Among 11 crystals of three elements, one with a volume per atom of 26.5 Å³, within 0.7 Å³, is sought. Each candidate gets its own PBE calculation in VASP. Known mean atomic mass of each candidate:

| candidate | structure | mean atomic mass (u) |
|---|---|---|
| InSi2B3 | P-3m1 | 33.9 |
| BaSr2S3 | P4/mmm | 68.1 |
| CaPtS3 | P4mm | 66.3 |
| WCl2F4 | P-4m2 | 47.2 |
| AlSi2B4 | I4/mmm | 18.1 |
| HfWS5 | P4/mmm | 74.7 |
| KTaO2 | P-4m2 | 63.0 |
| MgSiN2 | Pna2_1 | 20.1 |
| ErSc2Sb3 | R-3m | 103.7 |
| SrMo2Ge2 | P4/mmm | 85.0 |
| ZrAl2N3 | P-6m2 | 31.2 |

Guide for the choice: in earlier results for crystals of three elements, mean atomic mass and volume per atom mostly rise together, a higher mean atomic mass with a larger volume per atom. The search begins with ErSc2Sb3, whose volume per atom is 27.9 Å³. The value lies above the target. A lower mean atomic mass is called for, and SrMo2Ge2, at 85.0 u, gives 29.4 Å³. For SrMo2Ge2 the value moved away from the target, against the rule of thumb. The mean atomic mass alone does not decide, and the search continues. Since the value is too high, BaSr2S3 is tried next for its lower mean atomic mass of 68.1 u. It gives 26.3 Å³. Close enough to 26.5 Å³, so this crystal is the one looked for.